We look for the share of Si replaced by Pb at which the density of Si3Ge4Sn (I-42m) equals 6.9 g/cm³, allowing a tolerance of 0.1 g/cm³. The answer comes from calculations with PET-OMAD-S in UPET. The data set covers the settings 0, 33.3, 66.7 and 100 % and no others.

We begin at 66.7 %, where the calculation gives 6.3 g/cm³.
The value is below the target. One run alone does not show the direction, so we try 100 % next and obtain 6.9 g/cm³.
This is close enough to 6.9 g/cm³ to stop, after two runs in total.